Which of 8 crystals of space group Imm2 has a longitudinal speed of sound of 3.219 km/s, within 0.200 km/s? I calculated the longitudinal speed of sound with PBEsol in VASP, one candidate at a time.

For each candidate, the mean nearest-neighbour distance is known from earlier calculations. Here are the values.

```
candidate   mean nearest-neighbour distance (Å)
Al2GaBi2P                                 2.498
Si9Pb                                     2.375
Hg3SeS2                                   2.566
Si9Ge                                     2.356
MgZnHg3Te5                                2.758
Ga2InSbAs2                                2.517
AlB2Sb3                                   2.337
Si9Sn                                     2.370
```

In earlier results for crystals of space group Imm2, a larger mean nearest-neighbour distance is mostly paired with a lower longitudinal speed of sound. I used that pattern to decide which candidate to try.

First up is Si9Sn, with a longitudinal speed of sound of 7.401 km/s. That is too high, so next comes a crystal with a larger mean nearest-neighbour distance: MgZnHg3Te5, with 2.758 Å. It gives 3.019 km/s. This is the crystal I was looking for, and the search ends after two runs.